Finding a crystal with a given longitudinal speed of sound among crystals of three elements

Task: among 12 crystals of three elements, find one with a longitudinal speed of sound of 2.9 km/s, within 0.1 km/s. Each candidate is calculated in turn with PBE in VASP. Earlier calculations give the volume per atom of each candidate. The table lists them.

| candidate | volume per atom (Å³) |
|---|---|
| Al6Sb5P (Cm) | 28.434 |
| HfPtGe (half-Heusler) | 19.585 |
| LiMg2Ga (Heusler) | 18.572 |
| CsTlBr3 (cubic perovskite) | 40.548 |
| TiSnO3 (Imma) | 12.267 |
| ZnHgS2 (R3m) | 23.418 |
| Ga3InN4 (P3m1) | 12.809 |
| HfNbC2 (P4/mmm) | 11.850 |
| LiInTe2 (I-42d) | 34.073 |
| BaSrF4 (P4/mmm) | 18.705 |
| NaNbO3 (R3c) | 12.335 |
| MgZn5O6 (Cm) | 12.366 |

Among crystals of three elements, earlier results link volume per atom and longitudinal speed of sound. A larger volume per atom mostly means a lower longitudinal speed of sound. We pick candidates on that basis.

MgZn5O6 is calculated first. Its longitudinal speed of sound is 6.0 km/s. The result is above the target. We pick a crystal with a larger volume per atom. This is Al6Sb5P, at 28.434 Å³. It gives 4.9 km/s. That is too high. So a crystal with a larger volume per atom is next: CsTlBr3, with 40.548 Å³. It gives 2.3 km/s. The result is below the target. We pick a crystal with a smaller volume per atom. This is LiInTe2, at 34.073 Å³. It gives 2.9 km/s. So this is the crystal we wanted. It meets 2.9 km/s.